**On the share of Ge replaced by Sn required for a chosen volume per atom in Si5Ge3 (Amm2)**

The aim is to find the share of Ge replaced by Sn that brings the volume per atom of Si5Ge3 (Amm2) to 20.323 Å³ with a tolerance of 0.200 Å³. Calculations are carried out at the LDA level in CP2K. No settings other than 0, 33.3, 66.7 and 100 % were included in the calculations.

Starting at 100 %, we obtain 24.041 Å³. With the extreme setting yielding an excessive value in the first run, the remaining candidates all lie on a single side. The subsequent calculation at 33.3 % returns 21.581 Å³.

The direction of the last step was correct but its size too small. Continuing to 0 % gives 20.326 Å³. The target is reproduced within the tolerance, and the search terminates at this point.